This search looks for the share of As replaced by Sb that brings the mean nearest-neighbour distance of Ga4As3P (P-43m) to 2.5563 Å. A deviation of up to 0.0060 Å is accepted. All runs use LAK in VASP 6.6.1. Calculations could be carried out at 0, 33.3, 66.7 and 100 % and at no other settings.

Run one is at 0 %, with a result of 2.4490 Å.

Since the first setting lies at one end of the range, a result that is too low leaves only one side open. The search moves to 66.7 %. This run gives 2.5146 Å.

The result moved toward the target but fell short. We continue to 100 %. This gives 2.5598 Å.

The tolerance is met, and the search stops after three runs.